The task is to find the strain along [11-20] under uniaxial stress at which Li2TaNbO6 (R-3) has a band gap of 4.697 eV, within 0.004 eV, using HSE06@PBE calculations in GPAW. The atoms sit where a prior relaxation with PBE placed them. The search is confined to -3, -1.5, 0, +1.5 and +3 %, as these are the only settings at which runs can be made.

A first calculation is made at 0 %. It returns 4.723 eV.

Too high, then. To learn which way the value moves, a second calculation at +3 % follows, and it yields 4.654 eV.

The last two points, joined by a straight line, suggest about +1.1 %. Taking the nearest setting, +1.5 %, the result is 4.694 eV.

This lands close enough to the target of 4.697 eV, and the search stops there.

Here are all of those runs side by side, in the order in which they were carried out.

| strain (%) | band gap (eV) |
|---|---|
| 0 | 4.723 |
| 3 | 4.654 |
| 1.5 | 4.694 |